We are given 10 crystals that contain gallium. We look for one whose formation energy equals −0.482 eV/atom to within 0.040 eV/atom. Each candidate is calculated separately with PBEsol in VASP 6.6.1. Before starting, we collect the volume per atom of each candidate. These results come from earlier calculations and appear in the table below.

```
candidate      structure  volume per atom (Å³)
GaBO3               R-3c                  8.62
AlGa2InP3N            Cm                 18.69
AlGa2In2AsP4          Cm                 22.59
Li5GaTeN2         P4/mmm                 15.44
Ga2In3As3P2         Imm2                 24.75
GaFe2Au          Heusler                 13.35
Sc6AlGa2InN10       Amm2                 10.82
AlGa4InN6             Cm                 11.84
Al2Ga3Sb2As3         R3m                 25.21
Ga3InAs4            Amm2                 24.09
```

Earlier results give us a guide for crystals that contain gallium. The volume per atom and the formation energy mostly rise together in them. So a larger volume per atom points to a higher formation energy. A first calculation for Al2Ga3Sb2As3 yields a formation energy of −0.222 eV/atom. This is too high. So we choose a crystal with a smaller volume per atom: AlGa2In2AsP4, with 22.59 Å³. It gives −0.324 eV/atom. The linear estimate gives a volume per atom of 18.53 Å³. The best match left is AlGa2InP3N, at 18.69 Å³. The calculation gives −0.312 eV/atom. The rule of thumb fails for AlGa2InP3N. Its result lies further from the target. The volume per atom is only a rough guide, and we continue. We are above the target. We therefore move to a smaller volume per atom. The candidate Li5GaTeN2 has 15.44 Å³ and gives −0.508 eV/atom. The result agrees with the target −0.482 eV/atom within the tolerance. The search ends with this crystal after four runs.